**NiPdGe2 (P2_1/m): reaching a target mean nearest-neighbour distance by varying the biaxial strain in the (001) plane**

Using UPET with PET-MAD-S 1.6, we search for the biaxial strain in the (001) plane at which the mean nearest-neighbour distance of NiPdGe2 (P2_1/m) equals 2.3904 Å to within 0.0004 Å. Only the following settings can be computed: -1, -0.5, 0, +0.5 and +1 %.

The first run, at 0 %, gives 2.3944 Å. The result is too high. Physics helps with the next choice here: stretching a crystal usually moves its atoms apart. Following this, we move to -1 %, which gives 2.3904 Å. This is within the tolerance, so the search ends here.